For Na2AlBC2 (P-6m2) I look for the pressure that brings the maximum zone-centre phonon frequency without LO shift to 1022 cm⁻¹, give or take 2 cm⁻¹, using PET-MAD-S 1.6 in UPET. Runs are possible at 0, 2, 4 and 6 GPa only, so I have to work with those points.

I start at 6 GPa, which gives 1037 cm⁻¹.

Result of the first run too high, and that run used the extreme setting at its end of the range. So I can only move one way. 4 GPa gives 1022 cm⁻¹. That is inside the tolerance, and I need no further runs.